This search goes through 14 crystals of space group Immm, one at a time, until one shows a formation energy of −2.7254 eV/atom within 0.1000 eV/atom. Method: LAK in VASP. From earlier calculations, mean nearest-neighbour distance for each candidate is as follows.

| candidate | mean nearest-neighbour distance (Å) |
|---|---|
| ScGa2N3 | 2.1235 |
| HfSiGe2O8 | 1.8526 |
| VMo3 | 2.7282 |
| Y2ScN3 | 2.3664 |
| HfSiSn2O8 | 1.9148 |
| ScIn2N3 | 2.3011 |
| ScAl2N3 | 2.0458 |
| HfTiSi2O8 | 1.8373 |
| HfSi2GeO8 | 1.8292 |
| TiMo3 | 2.7332 |
| WMo3 | 2.7697 |
| ZrHfSi2O8 | 1.8500 |
| HfSi2SnO8 | 1.8415 |
| NbMo3 | 2.7816 |

For crystals of space group Immm, earlier calculations found a higher formation energy mostly where the mean nearest-neighbour distance is larger. The next candidate is picked on that basis.

WMo3 is calculated first and gives −0.0037 eV/atom.

The value lies above the target. A smaller mean nearest-neighbour distance is called for, and HfSiSn2O8, at 1.9148 Å, gives −2.5761 eV/atom.

Following a straight line through the last two results, a mean nearest-neighbour distance of about 1.8652 Å should fit. HfSiGe2O8, with 1.8526 Å, is the nearest remaining and gives −2.5461 eV/atom.

For HfSiGe2O8 the value moved away from the target, against the rule of thumb. The mean nearest-neighbour distance alone does not decide, and the search continues. Since the value is too high, HfSi2GeO8 is tried next for its smaller mean nearest-neighbour distance of 1.8292 Å. It gives −2.7214 eV/atom.

That matches the target of −2.7254 eV/atom within the tolerance. Search done after four runs.